We looked among 14 crystals of space group P3m1 that contain nitrogen for one whose mean nearest-neighbour distance came to 1.996 Å, within 0.010 Å, calculating one candidate after another with SevenNet-0 in SevenNet. Before the search, the mean atomic mass was on hand for all candidates:

```
candidate	mean atomic mass (u)
AlBN2	16.5
ScInN2	46.9
Sc2AlGaN4	30.3
CdSiSbN	69.1
InAlN2	42.5
TiHgSbN	96.1
NbCr2CN2	39.5
HfTa2CN2	96.7
HfTiCrN3	53.4
TiWN	81.9
ScAlN2	25.0
YSc3In4N8	49.7
In2PN	68.7
In3P2N	70.1
```

Among crystals of space group P3m1 that contain nitrogen, a higher mean atomic mass had mostly gone together with a larger mean nearest-neighbour distance in earlier results. The search made use of this.

NbCr2CN2 was calculated first. Its mean nearest-neighbour distance came to 2.091 Å. That was too high, so the next candidate had a lower mean atomic mass: ScAlN2, with 25.0 u. It gave 1.951 Å. According to a linear estimate, the target corresponded to a mean atomic mass of about 29.7 u. The best match left was Sc2AlGaN4, at 30.3 u, giving 1.992 Å. The match was close enough to 1.996 Å, and the search among the crystals ended with this one.